### Search of crystals of four elements for a given effective hole mass

LDA calculations in the unnamed plane-wave code, one candidate at a time, seek an effective hole mass of 1.80 mₑ (within 0.06 mₑ) among 14 crystals of four elements. The table lists the minimum direct gap of each candidate, as obtained in earlier calculations.

```
candidate          minimum direct gap (eV)
RbVCrO6 (Imma)                         1.0
Y2ScInN4 (R-3m)                        1.4
HfCd2SnO6 (C2/m)                       2.0
Mg6TeSe3S2 (P3m1)                      1.4
Zn3BeCd4Se8 (Pm)                       0.8
Mg2ZnCdO4 (P3m1)                       1.0
SrTiAl2O6 (I-42m)                      1.7
Sc2AlInO6 (R3)                         3.7
HfTi2Pb3O9 (Cm)                        2.4
Zn2HgSeS2 (Cm)                         0.7
NaLaZr2O6 (Cm)                         3.5
LiBiSO (P4/nmm)                        1.5
BaSrZr2O6 (R3m)                        3.3
SrAl2SnO6 (I-42m)                      1.0
```

In earlier results for crystals of four elements, the effective hole mass is mostly larger where the minimum direct gap is larger. Candidates are chosen accordingly. The search starts with Mg2ZnCdO4, whose effective hole mass comes out as 1.12 mₑ. The result is too low, so HfTi2Pb3O9 follows, with a larger minimum direct gap of 2.4 eV. It yields 0.50 mₑ. The result for HfTi2Pb3O9 moved away from the target, against the rule of thumb, so minimum direct gap is not all that counts. The search goes on. Since the value is too low, the search moves to a larger minimum direct gap: Sc2AlInO6 (3.7 eV), giving 1.77 mₑ. The value falls inside the tolerance, so the search stops with this crystal.